At what strain along [110] under uniaxial stress does Ta (bcc) reach a volume per atom of 18.062 Å³, within 0.006 Å³? To find out, I run calculations with EAM in LAMMPS 22 Jul 2025. For reference, the settings that can be run are 0, +0.8, +1.6 and +2.4 %. Values in between cannot be computed directly.

Starting at 0 %, the calculation gives 18.012 Å³. So far the result is too low. It is known that stretching a crystal usually gives it more volume. That points to +1.6 % as the next setting, and it gives 18.103 Å³. The straight line through the two latest points crosses the target at roughly +0.88 %. At +0.8 %, the nearest setting, the value is 18.061 Å³. The result is within the tolerance, so no further runs are needed. The search took three runs in total.